At which strain along [11-20] under uniaxial stress does ZnCd2SeS2 (P3m1) attain a minimum direct gap of 1.372 eV, within a tolerance of 0.005 eV? Calculations with r2SCAN in GPAW are used to answer this. The geometries were taken from an earlier relaxation carried out with PBE. Calculations are available only at the following settings: 0, +1.2, +2.4 and +3.6 %.

A first calculation is carried out at 0 %. It gives 1.476 eV.
At the extreme setting used first, the computed value is too high. The remaining settings lie on a single side, and +2.4 % is taken next. It gives 1.406 eV.
From the last two points, a linear estimate puts the target at roughly +3.6 %. Using +3.6 %, the nearest available setting, the calculation gives 1.372 eV.
As this lies within the tolerance, the search terminates here.

For reference, all runs described above are summarised below in chronological order.

| strain (%) | minimum direct gap (eV) |
|---|---|
| 0 | 1.476 |
| 2.4 | 1.406 |
| 3.6 | 1.372 |